Among 13 crystals that contain gallium, we want one whose band gap comes to 3.49 eV, within 0.09 eV. Calculations run one candidate at a time with PBEsol in SIESTA 5.4.2. For the structures, we relied on a prior relaxation with r2SCAN. For every candidate, the mean atomic mass is known in advance. Here they are:

| candidate | structure | mean atomic mass (u) |
|---|---|---|
| Nb6AlGa | Pm-3 | 81.77 |
| Al5GaP6 | P-4m2 | 32.54 |
| AlGa2As3 | Imm2 | 65.20 |
| Ga3AlN4 | R3m | 36.52 |
| ZnGaAu | P-62m | 110.69 |
| Ga2In3Sb5 | Cm | 109.27 |
| GaIn5BiP5 | Pmm2 | 83.97 |
| AlGaIn2AsN3 | P3m1 | 55.41 |
| AlGa3P4 | R3m | 45.01 |
| ScGaIn2O6 | P-6m2 | 44.03 |
| GaAl3N4 | P3m1 | 25.84 |
| Al2GaIn3N6 | Cm | 46.02 |
| AlGaW2B2 | Amm2 | 81.00 |

Among crystals that contain gallium, a higher mean atomic mass has mostly gone with a smaller band gap in earlier results. We use that to guide the choice.

First up is ZnGaAu, with a band gap of 0.00 eV. Too low a value calls for a lower mean atomic mass. The candidate GaAl3N4, with 25.84 u, is calculated next and gives 3.45 eV. This is the crystal we were looking for, so the search stops here.